This memo tracks a search: for TaNbN2 (C2), what share of N replaced by C brings the mean nearest-neighbour distance to 2.149 Å within 0.003 Å? Each run uses PET-OMat-S in UPET. Keep in mind that the calculations can only be done at 0, 33.3, 66.7, 83.3 and 100 %.

Starting point: 33.3 %, which gives 2.106 Å. Since the result is too low and a single run gives no direction, we add a run at 66.7 %, which gives 2.127 Å. Still short of the target after a step in the right direction, we continue to 100 %, which gives 2.148 Å. This one is within tolerance. 100 % gives 2.148 Å against a target of 2.149 Å, found in three runs.